A formation energy of −0.600 eV/atom is wanted, within 0.030 eV/atom. The candidates are 9 crystals that contain selenium. Each is calculated in turn, with WC in SIESTA.

The mean atomic mass is already known for each candidate. It is listed below.

```
candidate,mean atomic mass (u)
Sn2SeO3 (R-3m),60.7
Au2HgSiSe4 (I-42m),117.3
Zn3Hg3SeS5 (P3m1),86.4
CdHgTeSe (R3m),129.9
GeSe (rock salt),75.8
MgCd2Se2S (P3m1),73.2
HgPSe2 (R-3m),97.4
Cd2SeS (P3m1),84.0
Zn3CdSeS3 (P3m1),60.5
```

It has been found for crystals that contain selenium that, where the mean atomic mass is higher, the formation energy is mostly higher as well. This guides the search.

First, Zn3CdSeS3 is calculated. The result is −0.702 eV/atom.

Too low a value is found. Next comes MgCd2Se2S, whose mean atomic mass is higher, at 73.2 u. The result is −0.834 eV/atom.

Against the rule of thumb, MgCd2Se2S led away from the target. Clearly, the mean atomic mass does not decide everything. Further candidates are tried. With the result too low, we turn to Zn3Hg3SeS5, which has a higher mean atomic mass (86.4 u). Result: −0.455 eV/atom.

A straight line through the last two results puts the target at a mean atomic mass of about 81.3 u. Of the crystals left, Cd2SeS comes nearest, with 84.0 u. It gives −0.596 eV/atom.

The target of −0.600 eV/atom is met by this crystal. The search stops here.